Using PET-OMat-S in UPET 0.3.1, we searched for the biaxial strain in the (100) plane at which the strain normal to the plane of Si2GeN4 (P2_1/m) came to −1.2 %, within 0.2 %. We were able to run the calculations at -2.4, -1.2, +1.2 and +2.4 % and at no other settings.

A first run was made at +1.2 %. It gave −0.9 %. At this point the value was too high. From physics, a crystal that is stretched in a plane usually gets thinner across it. Following this, +2.4 % was run next and gave −1.7 %. The search stopped with no setting inside the tolerance. Between the neighbouring settings +1.2 % and +2.4 % the result passed −1.2 %, but neither point was near enough. The closest was +1.2 %, which gave −0.9 %. Drawing a straight line between the two results gave roughly +1.6 % for the target.